The minimum direct gap of SnC (P6_3mc) should come to 1.272 eV (tolerance 0.010 eV). The strain along [0001] under uniaxial stress is varied, and each setting is calculated with HSE06 in the unnamed code. Before these calculations, all structures had been relaxed using PBE. We can set up runs at -1.2, 0, +1.2 and +2.4 % and at no other setting.

At +1.2 % the result is 1.382 eV. The value is above the target. To learn the direction, +2.4 % is tried next and gives 1.267 eV. This meets the target of 1.272 eV. Search ends.